The mean nearest-neighbour distance of Fe3Se2S (P4/nmm) is to reach 2.2252 Å, within 0.0004 Å, by a suitable choice of biaxial strain in the (001) plane. Calculations with rev-vdW-DF2 in VASP find it. We may compute the crystal at -1.6, -0.8, 0, +0.8 and +1.6 % and at no other setting.

At 0 %, the first run gives 2.2285 Å.

So far the result is too high, and stretching a crystal usually moves its atoms apart. This points to -0.8 %, which gives 2.2265 Å.

A straight line through the last two runs reaches the target at about -1.32 %. The nearest available setting is -1.6 %, which gives 2.2254 Å.

This matches 2.2252 Å within the tolerance, which ends the search.